### Which of the crystals that contain silicon has the wanted minimum direct gap

The question is which of 13 crystals that contain silicon has a minimum direct gap of 6.001 eV, within 0.200 eV. I calculate the minimum direct gap with PBE0@PBE in GPAW, one candidate at a time. The geometries are those relaxed with PBE, a separate step with another method. For each candidate, the mean atomic mass is already known. The table gives it.

| candidate | structure | mean atomic mass (u) |
|---|---|---|
| Hf2SiGeO8 | Cmm2 | 49 |
| ZrSiO4 | R-3m | 31 |
| ZrSi2GeO8 | I-4m2 | 29 |
| HfSiSnO6 | P2 | 47 |
| SiO2 | P6_222 | 20 |
| ZrSi4GeN8 | Pm | 28 |
| KAgSiF6 | F-43m | 32 |
| Si6GeSn | Cm | 45 |
| MgSiO3 | R3c | 20 |
| BaSrCaMgSi2O8 | P3m1 | 34 |
| Si3Ge3N8 | Imm2 | 30 |
| OsSi | P2_13 | 109 |
| SiGe | Pmm2 | 50 |

For crystals that contain silicon, earlier results show the minimum direct gap mostly falling as the mean atomic mass rises. I use this to pick the next candidate.

1. My first calculation is for MgSiO3 and gives 7.809 eV.
2. The value is too high. Next is BaSrCaMgSi2O8, with a higher mean atomic mass of 34 u, and it gives 7.231 eV.
3. Too high, so I move to a higher mean atomic mass. HfSiSnO6 has 47 u and comes out at 5.888 eV.

This lies within the tolerance, so the search ends with this crystal after three runs.